We want to find the share of Se replaced by S at which In2CdSe4 (I-4) has a volume per atom of 25.23 Å³, to within 0.10 Å³, using PBEsol calculations in VASP. Calculations are available only at the following settings: 0, 25, 50, 75 and 100 %.

We begin at 75 % and obtain 25.97 Å³. This is too high, and from one run alone we cannot tell which way to go. A second run at 100 % gives 25.22 Å³. That is close enough to the target of 25.23 Å³, and the search stops. An interpolation between the runs places the exact value of 25.23 Å³ at roughly 99.7 %.